Here, 14 crystals that contain manganese are candidates. One of them should have a formation energy of -0.56 eV/atom, within 0.08 eV/atom. The candidates are calculated one by one with PBE, using SIESTA. The mean atomic mass is already known for each candidate. It is listed below.

```
candidate       structure  mean atomic mass (u)
MnCoRuSi            F-43m                 60.76
Mn2Co4HgGe           R-3m                 77.35
MnMoO4               Cmmm                 35.81
MnCoNi3Pt3           Pmm2                109.40
Mn6NiIr             P-6m2                 72.57
MnCrSe2             P-3m1                 66.22
LiMnFeNi             Pmmm                 44.10
Ca4Mn2In2O11       P4/mmm                 35.57
Mn3HgSeS3              Pm                 67.57
V2Mn2O7              C2/m                 29.43
MnMo3N4              P2/m                 49.85
MgMn6Al2GaAs3       P-6m2                 54.03
MnPt3          Cu3Au type                160.04
KMnS2                C2/c                 39.54
```

Earlier results are available for crystals that contain manganese. They show that those with a higher mean atomic mass mostly have a higher formation energy, and the candidates are chosen accordingly.

1. First, MnCoNi3Pt3 is calculated. The result is -0.17 eV/atom.
2. Too high a value is found. Next comes Mn6NiIr, whose mean atomic mass is lower, at 72.57 u. The result is -0.08 eV/atom.
3. Against the rule of thumb, Mn6NiIr led away from the target. Clearly, the mean atomic mass does not decide everything. Further candidates are tried. Since the result is too high, we look for a lower mean atomic mass. MnMo3N4 has 49.85 u. Its result is -0.53 eV/atom.

This is the crystal that was looked for, and the search ends.